Pressure and the mean nearest-neighbour distance of TaNb6N7 (R-3)

Calculations with r2SCAN in the unnamed code were used to find at which pressure the mean nearest-neighbour distance of TaNb6N7 (R-3) came to 2.137 Å, within 0.001 Å. Runs were possible only at 0, 3, 6 and 9 GPa.

The first calculation was done at 0 GPa and gave 2.141 Å. The last value was too high. The next setting, 6 GPa, was taken from the side indicated by the fact that pressure usually brings the atoms closer together, and the run gave 2.132 Å. A straight line through the last two runs reached the target at about 2.7 GPa. The nearest available setting was 3 GPa, which gave 2.137 Å. This met the target within the tolerance. In all, three runs were made.